## Finding a crystal with a target longitudinal speed of sound among crystals of two elements

Goal: find, among 10 crystals of two elements, one with a longitudinal speed of sound of 4.698 km/s (±0.100 km/s). Each candidate is calculated in turn with PBE in GPAW.

Each candidate's mean nearest-neighbour distance, from earlier calculations:

| candidate | structure | mean nearest-neighbour distance (Å) |
|---|---|---|
| Mg2Pt | antifluorite | 2.719 |
| GeC3 | P-4m2 | 1.731 |
| RuS2 | Pa-3 | 2.267 |
| Na3P | P6_3/mmc | 2.891 |
| RuTe2 | Pa-3 | 2.668 |
| ScSb | rock salt | 2.939 |
| LiHg | CsCl type | 2.892 |
| NiF2 | P4_2/mnm | 2.024 |
| Fe3Sb | Cu3Au type | 2.716 |
| TiPt3 | Cu3Au type | 2.791 |

For crystals of two elements, previous calculations show mean nearest-neighbour distance and longitudinal speed of sound mostly moving in opposite directions: a larger mean nearest-neighbour distance, a lower longitudinal speed of sound. The choice follows from that. Starting with RuS2: 7.428 km/s. Too high. A larger mean nearest-neighbour distance should help, so TiPt3 (2.791 Å) comes next and yields 4.710 km/s. It matches 4.698 km/s, which ends the search after two runs.